Finding the strain along [010] under uniaxial stress at which Ba2CuO3 (Immm) reaches a target uniaxial stress

To determine at which strain along [010] under uniaxial stress the uniaxial stress of Ba2CuO3 (Immm) comes to -1.5 GPa (within 0.3 GPa), we performed a series of r2SCAN calculations with VASP. Runs can be carried out only at -2.4, -1.2, +1.2 and +2.4 %, with no intermediate settings.

The first run, at +2.4 %, gives 2.7 GPa. With the current value too high, the choice of the next setting follows from the fact that more stretching needs more tensile stress. Accordingly, -1.2 % is calculated next and yields -1.5 GPa. With this result inside the tolerance, the search stops, having taken two runs in total.